At which biaxial strain in the (111) plane does the mean nearest-neighbour distance of MgO (rock salt) come to 2.09 Å, within 0.01 Å? Calculations with PBEsol in Quantum ESPRESSO give the answer. Results can be looked up for the settings -1.5, 0, +1.5 and +3 %, but not for any intermediate setting.

We start at 0 %, which gives 2.11 Å.

Given that the value is too high and that stretching a crystal usually moves its atoms apart, the appropriate next setting is -1.5 %. It yields 2.09 Å.

This is within the tolerance, so the search stops here.